The task was to set the pressure so that Al3In3P2N4 (P3m1) had a density of 4.947 g/cm³, within 0.020 g/cm³. Calculations with MACE-MPA-0 in MACE 0.3.16 answered it. We could run the calculations at 0, 3, 6 and 9 GPa and at no other settings.

The first run was at 0 GPa. It gave 4.691 g/cm³. Pressure raises the density. The value so far was too low, so this fixed the side to search. We ran 6 GPa and obtained 4.937 g/cm³. This lay within the tolerance of the target, so we stopped.